This section concerns the pressure needed for the change in volume per atom of NiRu2SiGe2 (P3m1) to reach −2.64 %, within a tolerance of 0.20 %. I ran PET-OMAD-S calculations in UPET 0.3.1 at successive settings. Calculations can be carried out only at the following settings: 3, 6, 9 and 12 GPa.

The first run, at 9 GPa, gave −3.85 %. With the result below the target and no direction yet known, I tried 12 GPa next, which gave −4.95 %. A straight line through the last two runs reaches the target at about 5.7 GPa. The nearest available setting is 6 GPa, which gave −2.66 %. This is close enough to −2.64 % to fall within the tolerance, so no further runs were needed.